Search among crystals of the Cu3Au type by Fermi velocity

Using GPAW 26.7.0 and SCAN, the Fermi velocity of 12 crystals of the Cu3Au type is calculated one candidate at a time until a value of 8.46 ×10⁵ m/s within 0.30 ×10⁵ m/s is found. For each candidate, the volume per atom has been obtained in earlier calculations. The values are as follows.

| candidate | volume per atom (Å³) |
|---|---|
| LiGa3 | 15.9 |
| Al3Cu | 14.7 |
| LiPt3 | 13.8 |
| LiAu3 | 16.1 |
| YGa3 | 18.9 |
| HfRh3 | 14.9 |
| InPt3 | 15.7 |
| LaPd3 | 18.5 |
| ScGa3 | 16.9 |
| AlCo3 | 11.5 |
| YAl3 | 19.1 |
| Mg3In | 22.0 |

Earlier results for crystals of the Cu3Au type show that those with a larger volume per atom mostly have a higher Fermi velocity. For crystals of the Cu3Au type, this is used to guide the choice.

For ScGa3, the first candidate, a Fermi velocity of 6.55 ×10⁵ m/s is obtained. A larger volume per atom is sought because the last value is too low. The candidate LaPd3 (18.5 Å³) is taken and gives 7.88 ×10⁵ m/s. A straight line through the last two results puts the target at a volume per atom of about 19.2 Å³. Of the remaining candidates, YAl3 comes nearest (19.1 Å³) and gives 8.36 ×10⁵ m/s. The crystal sought is thereby found, and no further candidates are examined.